## Tuning the pressure of PbSe (rock salt) by biaxial strain in the plane normal to [111]

The aim is to find the biaxial strain in the plane normal to [111] that brings the pressure of PbSe (rock salt) to 0.6 GPa, to within 0.1 GPa. Calculations use PBEsol in the unnamed code. We can run at -2.5, -2.08, -1.67, -1.25, -0.42, +0.42, +1.67, +2.08 and +2.5 % only.

First, at +1.67 %: −0.8 GPa. It is known that stretching a crystal lowers the pressure in it. As the current value is too low, the search moves to +0.42 % and obtains −0.2 GPa. Linearly, the last two runs point to about −1.25 %. Running at −1.25 %, the nearest available, yields 0.6 GPa. That is close enough to the target of 0.6 GPa, and the search stops here.